### Finding a crystal with a given electron affinity among films that contain copper

We have 11 films that contain copper. We want one with an electron affinity of 4.266 eV, give or take 0.050 eV. Each candidate is calculated separately with PBE+D3(BJ) in CP2K. The atoms were not relaxed in these runs. That step had been done before, with PBEsol.

Earlier calculations already give the band gap for each candidate. The table shows them.

```
candidate	crystal structure	film	band gap (eV)
CuSbS2(100)	Pnma	6.0 Å	0.3
In2CuAuO4(010)	C2/m	5.0 Å	0.2
GaCu2BS4(100)	I-4	12.7 Å	1.2
GaCuO2(11-20)	P6_3/mmc	7.4 Å	0.6
AlCuSe2(110)	I-42d	3.9 Å	2.5
CuCl(11-20)	wurtzite	3.7 Å	1.7
GaCuSe2(110)	I-42d	5.9 Å	0.7
CuAsS(010)	Pnma	5.6 Å	0.9
Mg5Zn3Cu2O10(11-20)	–	8 Å, Cu at the surface	1.3
InCuSe2(11-20)	P3m1	6.1 Å	0.6
CuAgBr2(11-20)	R3m	6.1 Å	1.4
```

Earlier results for films that contain copper show a trend. Those with a larger band gap mostly have a smaller electron affinity. We use this to guide the choice. The first candidate is AlCuSe2(110). Its electron affinity comes out at 3.386 eV. Below target. We go to GaCu2BS4(100), with its smaller band gap of 1.2 eV, and get 4.242 eV. This meets 4.266 eV within the tolerance. So the search has found its crystal.